The aim is to find the biaxial strain in its plane at which the band gap of MnBi2Te4 (single layer) reaches 0.57 eV, within 0.01 eV. Calculations with PBEsol in FLEUR MaX-R8.1 answer this. Each crystal structure had first been relaxed using PBE. The calculations are available only at the following settings: 0, +1, +2 and +3 %.

A first calculation is made at 0 %. It yields 0.70 eV. The first run was made at an extreme setting. Its result was too high. This left only the settings on one side as candidates. The next choice was +1 %, which gave 0.64 eV.

Drawing a straight line through the last two points places the target near +2.2 %. At +2 %, the nearest setting, the result is 0.57 eV. The target was 0.57 eV, and this result lies within the tolerance. The search therefore ends.